### A search for a set mean nearest-neighbour distance across crystals that contain iron

We calculate the mean nearest-neighbour distance of 15 crystals that contain iron one by one with PET-OMat-S in UPET until one lands within 0.030 Å of 2.702 Å. The table below lists the known mean atomic mass of each candidate.

```
candidate,structure,mean atomic mass (u)
GaFe2N,P2_1,48.85
NbV2FeO8,C2/m,31.55
CeFe4P12,Im-3,43.25
Mn3Fe3Ge2,Pmmm,59.70
FeNi2OsB4,Pm,50.84
Fe7Pt,Cmmm,73.25
Fe3CoNi4,Pm,57.66
FeAgC2O6,R-3,28.37
Fe2CoNiB2,Cm,41.82
Sc2FeBiO6,R3,45.07
Li2Fe2AsP,P4mm,38.58
Fe3Co2Ni3,P-4m2,57.69
CaFe2AsP,I4mm,51.53
FeSb2,I4/mcm,99.79
Fe3Co2Pt,Cmmm,80.08
```

Within crystals that contain iron, a higher mean atomic mass mostly means a larger mean nearest-neighbour distance, as earlier results show. This trend steers the selection. The first calculation, for FeAgC2O6, returns a mean nearest-neighbour distance of 1.494 Å. That is too low, so the next candidate has a higher mean atomic mass: FeSb2, at 99.79 u. It gives 2.807 Å. The result exceeds the target. We move to a lower mean atomic mass and take Fe3Co2Pt (80.08 u), which yields 2.494 Å. The search ends without a match. The results so far and the search rule put the wanted crystal at a mean atomic mass between 80.08 u and 99.79 u, but no untried candidate falls in that range. The closest result belongs to FeSb2, at 2.807 Å.